To establish the strain along [0001] under uniaxial stress that gives HfB2 (P6/mmm) a density of 11.48 g/cm³ (tolerance 0.01 g/cm³), a series of PBEsol calculations was performed with CP2K. Runs are available at -2.4, -1.6, -0.8 and 0 % and at no other settings.

The first calculation, at 0 %, gave 11.36 g/cm³. The current result was too low, and given that stretching a crystal usually lowers its density, the appropriate next setting was -1.6 %. This run returned 11.47 g/cm³. The result is within the tolerance, and no further runs were needed. In total the search took two runs.